Debye temperature across crystals of space group Immm: a screening study

The question is which of 11 crystals of space group Immm has a Debye temperature of 494 K, within 10 K. The Debye temperature is calculated for one candidate at a time with PBE in VASP 6.6.1.

Each candidate's mean atomic mass, known beforehand, appears in the table below.

```
candidate  mean atomic mass (u)
Ga2InN3                    49.4
Mg4CdO5                    29.0
TaBi2SbO8                  70.7
Hf2SiGeO8                  48.8
HfGeSn2O8                  51.4
ZrHf3O8                    62.9
MgPb2SeS2                  97.0
HfTiB4                     44.9
Sc3In2N5                   43.5
LuSc2N3                    51.2
Sc2InN3                    41.1
```

Among crystals of space group Immm, a higher mean atomic mass has mostly gone with a lower Debye temperature in earlier results. The choice of candidates follows this trend.

The search opens with Sc2InN3, which gives 656 K.

The value lies above the target, so the search turns to a higher mean atomic mass and takes ZrHf3O8, at 62.9 u. This gives 500 K.

With this result, the crystal sought has been found.